# Finding the biaxial strain in the (001) plane that gives HfO2 (P4_2/nmc) a target minimum direct gap

For HfO2 (P4_2/nmc), the minimum direct gap should come to 4.779 eV, within 0.020 eV. Calculations with r2SCAN in Quantum ESPRESSO determine the biaxial strain in the (001) plane needed. Before these calculations, the crystal structures had been relaxed with PBEsol. Calculations are available only at the following settings: -1.6, -0.8, 0, +0.8 and +1.6 %.

Starting at +1.6 %, the run gives 4.591 eV.

The opening run took the outermost setting and fell short of the target. This leaves a single direction open. Moving to +0.8 % gives 4.773 eV. The result is close enough to the target of 4.779 eV, and the search stops here.